# Screening crystals that contain aluminium for a target formation energy

The question here is which of 11 crystals that contain aluminium has a formation energy of -1.0312 eV/atom, within 0.1000 eV/atom. The formation energy is calculated one candidate at a time with SevenNet-l3i5+D3(BJ) in SevenNet 0.13.0. For each candidate, the volume per atom is already known from previous calculations. The values are:

```
candidate          volume per atom (Å³)
Al2GaB3N6 (Cm)                    8.793
ScTaNbAlO8 (Cm)                  12.969
LuAlO3 (P3m1)                    11.593
AlGaIn4N6 (P3)                   14.024
ScAlO3 (R32)                     10.140
Zn3AlGaO6 (R3m)                  10.996
Al2GaIn3Sb6 (Cm)                 31.774
Al3InO6 (R-3)                     9.636
Al3In2As5 (C2)                   25.035
Mg2Al2Se5 (P-3m1)                22.942
Al3InSbAs3 (Cm)                  25.828
```

Among crystals that contain aluminium, a larger volume per atom has mostly gone together with a higher formation energy in earlier results. The search uses this as a guide.

Starting with ScTaNbAlO8, we obtain a formation energy of -2.9559 eV/atom.

To bring the value up, we go to a larger volume per atom. The candidate Al3In2As5, at 25.035 Å³, gives -0.3322 eV/atom.

Following a straight line through the last two results, the target should lie near a volume per atom of 21.820 Å³. The closest remaining candidate, Mg2Al2Se5 at 22.942 Å³, gives -1.0239 eV/atom.

It matches the target of -1.0312 eV/atom within the tolerance, and the search stops after three runs.